**Tuning the band gap of FeAsS (P2_1/c) by shear strain between [100] and [010]**

This search looks for the shear strain between [100] and [010] that gives FeAsS (P2_1/c) a band gap of 0.811 eV, with a tolerance of 0.004 eV. All runs use PBEsol in Quantum ESPRESSO 7.5. The available settings are limited to 0, +2.25, +4.5 and +6.75 %.

At +4.5 %, the first result is 0.759 eV. With the result too low and only one run so far, a second is made at +2.25 %: 0.808 eV. The target of 0.811 eV is met within the tolerance, and the search is complete.